Using PBE in VASP, we go through 11 crystals of the Cu3Au type that contain silicon one by one, looking for a density of 15.8 g/cm³ within 0.2 g/cm³.

The mean atomic mass of each candidate is known beforehand and is shown below.

```
candidate  mean atomic mass (u)
TaSi3                      66.3
GdSi3                      60.4
HfSi3                      65.7
SiAs3                      63.2
Ni3Si                      51.0
MoSi3                      45.1
CuSi3                      37.0
SiC3                       16.0
W3Si                      144.9
Si3N                       24.6
SiGe3                      61.5
```

For crystals of the Cu3Au type that contain silicon, earlier calculations suggest that the mean atomic mass and the density tend to rise together: a higher mean atomic mass mostly means a higher density. That guides which candidate to try.

The search begins with CuSi3. Its density is 4.4 g/cm³. That is too low, so a crystal with a higher mean atomic mass is next: W3Si, whose mean atomic mass is 144.9 u. It gives 15.7 g/cm³. That fits the target of 15.8 g/cm³, so this crystal is the answer.